For Al2Ga2InSb5 (Cm), the biaxial strain in the (010) plane is adjusted until the calculated volume per atom lies within 0.1 Å³ of 30.9 Å³. All runs use PET-OMAD-S in UPET. The set of permitted settings is restricted to 0, +0.8, +1.6 and +2.4 %.

The first run, at 0 %, gives 29.9 Å³. It is known that stretching a crystal usually gives it more volume. With the present value too low, the next run uses +0.8 % and gives 30.2 Å³.

From the last two runs a linear estimate gives about +2.67 %, so the next run is at +2.4 %, the nearest setting to it. It returns 30.9 Å³. With this result the target of 30.9 Å³ is reached within the tolerance, and the search stops.